**Searching crystals of space group Cm for a target formation energy**

Among 12 crystals of space group Cm, I looked for one with a formation energy of -0.34 eV/atom, within 0.02 eV/atom. I calculated the formation energy with r2SCAN+D3(BJ) in VASP 6.6.1, one candidate at a time. For reference, this table shows the volume per atom of each candidate from earlier calculations.

| candidate | volume per atom (Å³) |
|---|---|
| TaNbS4 | 19.42 |
| InBiS3 | 24.43 |
| ZrSn3Te8 | 32.33 |
| BiSbSe3 | 28.08 |
| WSeS | 19.30 |
| W2MoSe3S3 | 19.33 |
| AlB4P2N3 | 12.60 |
| W2Se3S | 19.95 |
| ReMoSe4 | 20.34 |
| AlGaBN3 | 9.25 |
| AlB4As2N3 | 13.33 |
| Bi3SbTe6 | 34.44 |

In my earlier results for crystals of space group Cm, those with a larger volume per atom mostly also have a higher formation energy. I used this to guide the choice, but only within crystals of space group Cm.

1. For the first candidate, Bi3SbTe6, I obtained -0.23 eV/atom.
2. Too high. I picked ZrSn3Te8 next, with a smaller volume per atom of 32.33 Å³, and obtained -0.35 eV/atom.

That matches the target of -0.34 eV/atom within the tolerance, which makes this crystal the one sought. The search took two runs.